The target was a Debye temperature of 245.52 K, within 3.00 K, for NaBr (rock salt), to be reached by choosing the share of Na replaced by Li. The calculations were done with PBE in VASP. Runs were possible only at 0, 25, 75 and 100 %.

The first calculation was done at 0 % and gave 208.78 K.

The value from the first run, made at the edge of the available settings, was too low. This left settings on one side only. 25 % came next and gave 218.88 K.

The straight line through the two latest points met the target at about 91 %. At 100 %, the nearest available setting, the result was 260.76 K.

A linear estimate from the last two runs put the target at about 73 %, so the next run was at 75 %, the closest setting available. It gave 244.23 K.

Since this lay within the tolerance, the search was complete.